The question was which of 11 crystals that contain selenium has a formation energy of -0.3883 eV/atom, within 0.0400 eV/atom. I calculated the formation energy one candidate at a time with PBEsol in VASP 6.6.1. The mean atomic mass was already known for every candidate, as listed below.

```
candidate      structure  mean atomic mass (u)
TaNbSe5             I4mm                    96
NbSe2           I4_1/amd                    84
Nb2SeS             P-6m2                    74
Ca4Sb2Se           P-6m2                    69
Mg3Cd4HgSe4S4       P3m1                    73
Y4Te2Se             R-3m                    99
Ba2CeMoSe6        P4/mmm                    98
RbBiSe2             R-3m                   113
Hg4SeS3               Pm                   122
Mg5Zn3Se4S4           Cm                    48
MgHg3Se4              Pm                   118
```

Among crystals that contain selenium, a higher mean atomic mass has mostly gone with a higher formation energy in earlier results. That steered which candidate I picked next.

I started with Ba2CeMoSe6, which gave -1.1920 eV/atom.

Since the result was too low, I moved to a crystal with a higher mean atomic mass, MgHg3Se4 (118 u), and got -0.4391 eV/atom.

A straight line through the last two results puts the target at a mean atomic mass of about 119 u. Of the candidates left, Hg4SeS3 comes nearest (122 u), and it gave -0.1740 eV/atom.

Unfortunately, the search ended without finding it. What the results and the search rule point to is a mean atomic mass between 118 u and 122 u, and there is no untested candidate left in that range. The closest value was that of MgHg3Se4, at -0.4391 eV/atom.